Tuning the elastic constant C33 of GaAlN2 (P3m1) through the biaxial strain in the (0001) plane

Aim: find the biaxial strain in the (0001) plane at which GaAlN2 (P3m1) has an elastic constant C33 of 354.9 GPa, within 6.0 GPa, using PBEsol in Quantum ESPRESSO 7.5. The only available settings are -2.4, -1.2, 0, +1.2 and +2.4 %.

Starting at 0 % gives 381.1 GPa. That is too high, and one run does not show which way to go, so a second run follows at −1.2 %: 409.8 GPa. The linear estimate from the last two runs is about +1.1 %, so the next run is at +1.2 %, the nearest setting: 353.4 GPa. That is close enough to the target of 354.9 GPa, and the search stops after three runs.